Which of 14 crystals with the rock-salt structure has a minimum direct gap of 4.590 eV, within 0.100 eV? I calculated the minimum direct gap for one candidate at a time, using WC in SIESTA.

The table gives the known mean atomic mass of each candidate.

```
candidate	mean atomic mass (u)
CaO	28.0
BaS	84.7
BN	12.4
KH	20.1
SrTe	107.6
RbH	43.2
AgBr	93.9
LiH	4.0
BaO	76.7
NaBr	51.4
NaH	12.0
PbTe	167.4
CsBr	106.4
CsH	67.0
```

For crystals with the rock-salt structure, earlier results show a smaller minimum direct gap mostly in those with a higher mean atomic mass. The search follows this.

The search begins with BaO, whose minimum direct gap is 1.904 eV. Below the target. NaH has a lower mean atomic mass, 12.0 u, and gives 4.596 eV. So this crystal is the one that was wanted, and no further candidates need to be checked.